## Matching a wanted effective electron mass among crystals that contain scandium

Among 15 crystals that contain scandium, one is sought whose effective electron mass is 0.658 mₑ, within 0.050 mₑ. Each candidate is calculated in turn, using LDA in the unnamed code. The table below lists the band gap of each candidate. These values come from earlier calculations.

```
candidate           band gap (eV)
ScInO3 (R-3)                3.391
ScPO4 (I-4)                 5.151
ScGaO3 (P6_3/mmc)           3.023
La2YScO6 (Cm)               3.447
ScAlGa2S6 (R3)              1.274
ScInN2 (P-3m1)              1.228
ScAlGa2O6 (R3)              3.979
ScAlGaInO6 (Cm)             2.565
YSc2Ga2N5 (Imm2)            0.723
LuSc2BiO6 (P4/mmm)          1.305
Sc2AlInO6 (R3)              3.691
LaScAl2O6 (P4/mmm)          2.005
ScNbSiGeO8 (I-4m2)          3.229
ScAlGaInO6 (R3)             3.308
ScAl2InN4 (Pmmm)            1.880
```

Earlier results for crystals that contain scandium show that those with a larger band gap mostly have a larger effective electron mass. This guides the choice.

The first candidate is ScAlGa2S6. Its effective electron mass comes out as 0.462 mₑ.

The value is too low. So the search moves to a larger band gap. The next candidate is ScAl2InN4 (1.880 eV), which gives 0.336 mₑ.

The result for ScAl2InN4 moved away from the target. This goes against the rule of thumb. So the band gap is not all that counts. The search goes on. Since the value is too low, ScAlGaInO6 (Cm) is chosen next for its larger band gap of 2.565 eV. It yields 0.354 mₑ.

This lies below the target. A crystal with a larger band gap is tried next: ScAlGaInO6 (R3), at 3.308 eV. The result is 0.359 mₑ.

Since this is too low, ScAlGa2O6 is chosen next. Its band gap, 3.979 eV, is larger. It gives 0.396 mₑ.

This falls short of the target. The next crystal, ScPO4, has a larger band gap of 5.151 eV. Its result is 0.680 mₑ.

This is the crystal that was looked for. The search ends here.